From a set of 14 crystals that contain molybdenum, a crystal with a minimum direct gap of 2.63 eV is sought, with a tolerance of 0.09 eV. The minimum direct gap is computed for one candidate at a time using PBE in CP2K. Prior to these calculations, all structures were relaxed with PBE+D3(BJ). The table below gives the known mean atomic mass of every candidate.

| candidate | structure | mean atomic mass (u) |
|---|---|---|
| Mo2Se3S | P-3m1 | 77 |
| Ta2Mo2O11 | R-3m | 49 |
| MoS2 | R3m | 53 |
| WMoS4 | R3m | 68 |
| WMo3Se4S4 | P3m1 | 76 |
| WMoTe4 | C2/m | 132 |
| ZrMo2O8 | P-3m1 | 37 |
| W2MoTeS5 | Cm | 84 |
| WMo3S8 | Imm2 | 61 |
| WMoO4 | Cm | 57 |
| Mo2Se3S | P3m1 | 77 |
| MoSeS | Imm2 | 69 |
| CdMoTeO6 | P-42_1m | 48 |
| W3MoS8 | P-6m2 | 75 |

Earlier results for crystals that contain molybdenum show that those with a higher mean atomic mass mostly have a smaller minimum direct gap. This relation is used to guide the choice of candidates.

The first calculation is carried out for WMoS4 and yields a minimum direct gap of 1.58 eV.

Being below the target, this result points to a crystal with a lower mean atomic mass. CdMoTeO6, whose mean atomic mass is 48 u, gives 3.24 eV.

The value lies above the target. The search therefore moves to WMo3S8, whose mean atomic mass of 61 u is higher, and obtains 1.53 eV.

A straight line through the last two results places the target at a mean atomic mass of about 53 u. Of the remaining candidates, MoS2 comes closest, at 53 u, and gives 1.81 eV.

This is too low, so a crystal with a lower mean atomic mass is chosen next: Ta2Mo2O11, with a mean atomic mass of 49 u. It gives 2.60 eV.

This crystal meets the criterion, and no further candidates need to be examined.